### Biaxial strain in the (001) plane that gives Cu3AuSn4 (Pmma) the wanted mean nearest-neighbour distance

For Cu3AuSn4 (Pmma), the mean nearest-neighbour distance depends on the biaxial strain in the (001) plane. This search finds the biaxial strain in the (001) plane that gives a mean nearest-neighbour distance of 2.67 Å, within 0.01 Å. The calculations are done with r2SCAN in VASP 6.6.1. The available settings are limited to -2, -1, 0, +1 and +2 %.

The search starts at +2 %. The result is 2.69 Å.

The value so far is too high. Since stretching a crystal usually moves its atoms apart, the next setting is taken from the side this points to. That setting is 0 %. It gives 2.65 Å.

Fitting a straight line to the last two runs gives an estimate of +1.0 %. The run is made at +1 %, the nearest available setting. The result is 2.67 Å.

This value lies within the tolerance. The search is complete after three runs.